To find which of 10 crystals that contain iron has a density of states near the Fermi level within 0.1 states/eV per atom of 1.4 states/eV per atom, I calculated the candidates in turn with PBE, using SIESTA 5.4.2. All structures had been relaxed with LDA first, and I used them as they were. I already had the mean atomic mass for all of them:

```
candidate    structure  mean atomic mass (u)
HfTiFe2O6           R3                    43
Fe2NiPdPt2          Cm                   111
LiFeS2           P-3m1                    32
Fe3CoNiPt         P4mm                    80
Ba2TaFeO6       P4/mmm                    61
FePt         CsCl type                   125
Fe3NiPdPt         P3m1                    88
FeNiS4            P2/m                    40
CaFe2AsP          I4mm                    52
La2Fe3AuSi4      P-4m2                    75
```

Among crystals that contain iron, a higher mean atomic mass has mostly gone with a higher density of states near the Fermi level in earlier results. I let that steer which candidate to try.

First up was Fe3CoNiPt, at 0.9 states/eV per atom. That was too low. I tried FePt next, with a mean atomic mass of 125 u, which is higher, and found 1.3 states/eV per atom. So the answer is FePt, with 1.3 states/eV per atom. I needed two runs to get there.